Among 10 crystals that contain gallium, a crystal is sought whose band gap lies within 0.080 eV of 2.111 eV. The band gap is obtained candidate by candidate from PBEsol calculations in GPAW 26.7.0. Prior to these calculations, the crystal structures had been relaxed with PBE.

For all candidates the mean atomic mass is available in advance. The values are as follows.

| candidate | mean atomic mass (u) |
|---|---|
| MnGaPtRu (F-43m) | 105.20 |
| ScAl2Ga2N5 (C2/m) | 30.84 |
| ScAl2Ga3N6 (P31m) | 32.68 |
| InGaZnO4 (R3m) | 44.85 |
| AlGa3Au4O8 (P-3m1) | 72.00 |
| GaN (zinc blende) | 41.87 |
| AlGaInP3 (Imm2) | 50.74 |
| GaAs (wurtzite) | 72.32 |
| AlGa3In4N8 (Pm) | 50.47 |
| AlGaIn2Sb4 (P-4m2) | 101.67 |

Within crystals that contain gallium, earlier results suggest that the band gap is mostly smaller where the mean atomic mass is higher. The candidates are chosen with this in mind. The first candidate is InGaZnO4, whose band gap comes out as 1.002 eV. As the value is too low, the search moved to a lower mean atomic mass, taking ScAl2Ga2N5 (30.84 u). The outcome was 2.059 eV. This identifies the crystal sought, and no further candidates need to be examined.